Matching a target band gap across crystals of two elements

The goal is a band gap of 6.25 eV, within 0.40 eV, among 11 crystals of two elements. We calculate candidates one by one with DSH in VASP. A relaxation with HSE06+D3 provides the crystal structures for these calculations.

Below, each candidate comes with its known mean atomic mass.

| candidate | mean atomic mass (u) |
|---|---|
| CS2 (Cmce) | 25.4 |
| HgO (Pnma) | 108.3 |
| RuO4 (C2/c) | 33.0 |
| HgS (Pnma) | 116.3 |
| MoSe2 (P6_3/mmc) | 84.6 |
| CF4 (C2/c) | 17.6 |
| CO2 (rutile) | 14.7 |
| HgSe (Pnma) | 139.8 |
| BaO (rock salt) | 76.7 |
| PbO (Pbcm) | 111.6 |
| SiS2 (CdI2 type) | 30.7 |

For crystals of two elements, earlier results link a higher mean atomic mass to a smaller band gap in most cases, and we pick candidates accordingly.

The first candidate is PbO, and its band gap comes out as 3.54 eV. This is too low, so we move to a crystal with a lower mean atomic mass: MoSe2, with 84.6 u. It gives 1.41 eV. The result for MoSe2 moves away from the target, against the rule of thumb, so the mean atomic mass does not decide everything. We need a higher result, so we take SiS2, with a lower mean atomic mass of 30.7 u. The calculation gives 2.66 eV. The result is too low. Next comes CO2, whose mean atomic mass is lower at 14.7 u, and it yields 12.00 eV. Fitting a straight line to the last two results gives about 24.6 u for the mean atomic mass. The closest candidate left is CS2 (25.4 u), which yields 5.98 eV. CS2 gives 5.98 eV and so meets the target of 6.25 eV.